We search 10 films with (11-20) faces for an ionisation energy of 4.83 eV, within 0.03 eV, calculating one candidate at a time with PBE+D3 in GPAW. The crystal structures had been relaxed beforehand with a different method, PBE.

From earlier calculations, the band gap of each candidate is already known, and the values are listed below.

| candidate | crystal structure | film | band gap (eV) |
|---|---|---|---|
| MgZnCdTe3(11-20) | P3m1 | 9.1 Å | 1.8 |
| LiCuCl2(11-20) | P3m1 | 3.9 Å | 2.5 |
| Mg2AsI(11-20) | R3m | 11.2 Å | 1.2 |
| Ga2AsP(11-20) | – | 8 Å, As at the surface | 1.7 |
| Hg2PBr(11-20) | R3m | 8.7 Å | 1.3 |
| GaInAsN(11-20) | P3m1 | 7.4 Å | 0.3 |
| Ga2InSbAs2(11-20) | P3m1 | 10.7 Å | 0.7 |
| Al2SbAs(11-20) | R3m | 8.5 Å | 1.0 |
| In3SbAsP(11-20) | P3m1 | 6.6 Å | 0.6 |
| Zn2TeSe(11-20) | P3m1 | 8.4 Å | 1.9 |

Earlier results for films with (11-20) faces show that those with a larger band gap mostly have a higher ionisation energy, and we use this to guide the choice of the next candidate.

The first candidate is Zn2TeSe(11-20), whose ionisation energy comes out at 5.55 eV. Since the result is above the target, we turn to a crystal with a smaller band gap, namely In3SbAsP(11-20) (0.6 eV). It gives 4.82 eV. We have therefore found the crystal in question and can stop here.